A search of crystals of space group R3m for a given elastic constant C11

This experiment searches 10 crystals of space group R3m for an elastic constant C11 of 238.0 GPa, allowing 5.0 GPa either way. Each candidate is calculated separately with EAM, using LAMMPS 22 Jul 2025. The mean nearest-neighbour distance of each candidate is known from earlier calculations and is listed in the table below.

| candidate | mean nearest-neighbour distance (Å) |
|---|---|
| TiAl2Cu | 2.7444 |
| Co2NiCu | 2.5001 |
| Co3Ni2Pd2 | 2.5429 |
| Fe2NiPt | 2.5277 |
| CoCu2Ag | 2.5714 |
| Al3CuAg | 2.7563 |
| Ni2Cu4Pt | 2.5295 |
| Fe2Co2Ni2PdPt | 2.5191 |
| CoNi2Pt2 | 2.5449 |
| Al2CuAg | 2.7377 |

In earlier results for crystals of space group R3m, those with a larger mean nearest-neighbour distance mostly had a lower elastic constant C11. This trend is used to decide which candidate to try next.

We start with Al3CuAg. Its elastic constant C11 comes out as 156.1 GPa. Because the last result falls short of the target, CoCu2Ag is taken next for its smaller mean nearest-neighbour distance of 2.5714 Å. Its result is 182.7 GPa. The value is too low. We move to a smaller mean nearest-neighbour distance and take Co2NiCu (2.5001 Å), which gives 277.7 GPa. From the last two points, a straight line suggests a mean nearest-neighbour distance of about 2.5299 Å. Among those left, Ni2Cu4Pt is closest at 2.5295 Å. Its result is 235.5 GPa. This crystal is the one that was looked for, so the search ends here.